At which pressure does the Fermi velocity of Re (hcp) come to 5.826 ×10⁵ m/s, within 0.020 ×10⁵ m/s? Calculations with rSCAN in GPAW 26.7.0 answer this. Before these calculations, the structures had been relaxed with another method, r2SCAN. The settings that can be run are 0, 5, 10 and 15 GPa, and nothing in between.

The first run, at 0 GPa, gives 5.690 ×10⁵ m/s.

Since the starting setting was an extreme one and its result came out too low, the search can only move in one direction. Trying 10 GPa gives 5.881 ×10⁵ m/s.

Next, a linear estimate from the last two runs gives about 7.1 GPa, so the run is made at 5 GPa. It gives 5.787 ×10⁵ m/s.

Between the neighbouring settings 5 GPa and 10 GPa, the results bracket 5.826 ×10⁵ m/s, yet both miss the tolerance. Of the two, 5 GPa comes closest with 5.787 ×10⁵ m/s. Interpolating linearly, the target would be reached near 7.1 GPa.